Which of 12 crystals of three elements has a density of 4.7 g/cm³, within 0.3 g/cm³? To find out, we calculate the density for one candidate after another with PET-OMat-S in UPET 0.3.1.

We already have the mean atomic mass for all candidates, and it is listed here.

| candidate | structure | mean atomic mass (u) |
|---|---|---|
| SrIrAs | P6_3/mmc | 118 |
| TaVS5 | Pm | 56 |
| NaLi5S6 | Amm2 | 21 |
| Mg2PCl | P-6m2 | 29 |
| TaNb7N8 | Fmm2 | 59 |
| NbVN2 | Cmc2_1 | 43 |
| MnFe2Ni | P4mm | 56 |
| Si3GeSn2 | P3m1 | 66 |
| SiGe4C3 | P-43m | 44 |
| TiAl2Ni | Pmc2_1 | 40 |
| Co2NiSi6 | I4/mmm | 38 |
| MnFe2Ni9 | P-3m1 | 58 |

Earlier results for crystals of three elements show that those with a higher mean atomic mass mostly have a higher density, and this guides which candidate to try next.

For MnFe2Ni, the first candidate, the calculation yields 8.7 g/cm³. That is too high, so a crystal with a lower mean atomic mass is next: NaLi5S6, whose mean atomic mass is 21 u. It gives 1.9 g/cm³. A straight line through the last two results puts the target at a mean atomic mass of about 35 u. Of the remaining candidates, Co2NiSi6 comes nearest with 38 u, and it gives 4.9 g/cm³. With this result the search is complete, as this crystal is the one we set out to find.